### Screening crystals that contain hafnium for a wanted Debye temperature

Out of 10 crystals that contain hafnium, we want the one with a Debye temperature of 577 K within 10 K. The Debye temperature comes from r2SCAN calculations in VASP, done candidate by candidate. For every candidate we already know the mean atomic mass. It is listed below.

\begin{tabular}{lrr}
\hline
candidate & structure & mean atomic mass (u) \\
\hline
HfTaSi2 & P4/mmm & 103.90 \\
HfIr & P4/mmm & 185.36 \\
HfTiN2 & P4/mmm & 63.59 \\
ZrHfN2 & P4/mmm & 74.43 \\
HfTiBr6 & Fm-3m & 88.22 \\
HfTaGe2 & P4/mmm & 126.17 \\
HfC & rock salt & 95.25 \\
ZrHfSiGeO8 & I-4m2 & 41.54 \\
HfS2 & Pca2\_1 & 80.87 \\
HfTaC2 & P4/mmm & 95.87 \\
\hline
\end{tabular}

Earlier results tell us that for crystals that contain hafnium, the Debye temperature is mostly lower when the mean atomic mass is higher. That guides the choice here.

We begin with ZrHfSiGeO8 and obtain 606 K. The result is above the target. We move to a higher mean atomic mass and pick HfTiN2 (63.59 u), which gives 646 K. This goes against our rule of thumb: HfTiN2 took us away from the target. So the mean atomic mass is only a rough guide, and the search goes on. To bring the value down we choose a higher mean atomic mass: HfS2 has 80.87 u and gives 337 K. The linear estimate says a mean atomic mass of about 67.45 u. We pick ZrHfN2, whose mean atomic mass of 74.43 u is the closest available, and obtain 574 K. That is within the tolerance, so this is the crystal we were looking for.